### Finding the strain along [0001] under uniaxial stress that gives ZrHf2BC2 (P3m1) the right volume per atom

Calculations with PET-OMAD-S in UPET are used to track down the strain along [0001] under uniaxial stress at which the volume per atom of ZrHf2BC2 (P3m1) comes to 13.00 Å³, allowing a margin of 0.02 Å³. Runs are available at -1, 0, +1 and +2 % and at no other settings.

A first calculation at +1 % yields 12.97 Å³.

It is known that stretching a crystal usually gives it more volume. Since the value found so far is too low, the search shifts accordingly to +2 %, where the result is 13.05 Å³.

In the end no setting hits the mark. The neighbouring settings +1 % and +2 % give results that bracket the target of 13.00 Å³, yet neither falls within the tolerance. The closer of the two is +1 %, at 12.97 Å³, and a straight line between the two results would reach the target at roughly +1.4 %.